Objective: find the biaxial strain in the (110) plane at which the band gap of BeTe (zinc blende) reaches 1.783 eV within 0.009 eV. Each run is a PBE+D4 calculation in VASP. Runs are available only at the following settings: 0, +1.2, +2.4 and +3.6 %.

First run: setting 0 %, result 1.926 eV. Run 1 was made at an extreme setting, and its result was too high. The search therefore continues on one side only, with +2.4 %. Result: 1.809 eV. The target has not yet been reached in the direction of the last step, so the setting is moved further, to +3.6 %. Result: 1.763 eV. Since the target of 1.783 eV lies between the results for the adjacent settings +2.4 % and +3.6 %, and neither is within the tolerance, the search stops here. Best result: +3.6 %, with 1.763 eV. The straight line joining both results crosses the target at roughly +3.1 %.